**A screen of crystals of space group P-6m2 by maximum zone-centre phonon frequency without LO shift**

Among 16 crystals of space group P-6m2, we seek one whose maximum zone-centre phonon frequency without LO shift is 414 cm⁻¹ within 20 cm⁻¹, calculating candidates one by one with PET-OMat-S in UPET 0.3.1. The mean atomic mass of each candidate is already known and listed below.

| candidate | mean atomic mass (u) |
|---|---|
| MgGa2C2 | 37.6 |
| AlInCu2Au2 | 110.5 |
| SrAlSn | 77.8 |
| FeNi9 | 58.4 |
| CoCu6Pt | 79.4 |
| Cr3Fe3Sn2 | 70.1 |
| TiCo6Si2Ge4 | 57.6 |
| Ta6AlSiC4 | 99.1 |
| Mg2SbBr | 62.6 |
| Fe2PI | 67.4 |
| SrAlSi | 47.6 |
| TaNb2C3 | 67.1 |
| CoNi4Cu5 | 61.1 |
| Rb2HfCdS4 | 73.8 |
| InCuPd | 94.9 |
| Y2MnFeO6 | 38.5 |

For crystals of space group P-6m2, earlier results link a higher mean atomic mass with a lower maximum zone-centre phonon frequency without LO shift in most cases, which indicates where to look next.

The search opens with MgGa2C2, at 768 cm⁻¹. Since the result exceeds the target, the next choice is SrAlSn, whose mean atomic mass of 77.8 u is higher. It yields 323 cm⁻¹. From a linear estimate, the target should correspond to a mean atomic mass of about 69.6 u. Next is Cr3Fe3Sn2, whose mean atomic mass of 70.1 u is nearest to that, giving 267 cm⁻¹. With Cr3Fe3Sn2, the result moved the wrong way, a sign that the mean atomic mass does not determine everything. The search proceeds nonetheless. With the result below the target, the search moves to a lower mean atomic mass and takes FeNi9 (58.4 u), which gives 296 cm⁻¹. Since the result falls short of the target, the next choice is SrAlSi, whose mean atomic mass of 47.6 u is lower. It yields 425 cm⁻¹. This crystal is the one sought, which ends the search after five runs.